Our question concerns MoB (I4_1/amd): which pressure yields a mean nearest-neighbour distance of 2.0884 Å within 0.0007 Å? We proceed by running PET-MAD-S 1.6 calculations in UPET 0.3.1. Calculations are available only at 0, 2, 4 and 6 GPa, so the answer has to be one of these settings.

The search opens with a run at 4 GPa, which gives 2.0840 Å.

2 GPa is the next choice: the value is too low, and pressure usually brings the atoms closer together. It yields 2.0888 Å.

The result is therefore acceptable and no further runs are needed.